## Screening of crystals that contain carbon for a target bulk modulus

MACE-MPA-0 calculations in MACE are used to identify, among 11 crystals that contain carbon, a crystal whose bulk modulus equals 61 GPa within 10 GPa. One candidate is calculated at a time. Earlier calculations provide the volume per atom of every candidate, and these values are collected below.

\begin{tabular}{lrr}
\hline
candidate & structure & volume per atom (Å³) \\
\hline
Ta3NbC2 & P2\_1/m & 13.89 \\
Ge7Sn2C3 & P3m1 & 19.27 \\
VSi4C5 & Imm2 & 10.82 \\
Ta3Nb4VC8 & Cm & 11.48 \\
V3CN2 & Amm2 & 9.59 \\
ScCoBC & P4mm & 10.65 \\
In2CO & Imma & 13.89 \\
TaNb4C2N3 & P-6m2 & 11.25 \\
LiGaC & P6\_3/mmc & 12.88 \\
GePb3C2 & C222\_1 & 22.72 \\
Ta2Nb4C3N3 & Pc & 11.34 \\
\hline
\end{tabular}

For crystals that contain carbon, it is known from earlier results that the bulk modulus is mostly lower where the volume per atom is larger. This relation is applied when candidates are chosen.

The search begins with LiGaC, for which a bulk modulus of 76 GPa is calculated.

The result lies above the target, and the next candidate is therefore Ta3NbC2, whose volume per atom is larger at 13.89 Å³. A value of 283 GPa is obtained.

This result for Ta3NbC2 runs counter to the rule of thumb, so the volume per atom cannot be the sole determining factor. The search continues with the remaining candidates. A larger volume per atom is sought next because the value is too high, and GePb3C2, with a volume per atom of 22.72 Å³, gives 58 GPa.

The target of 61 GPa is thus met by this crystal, and no further candidates were examined.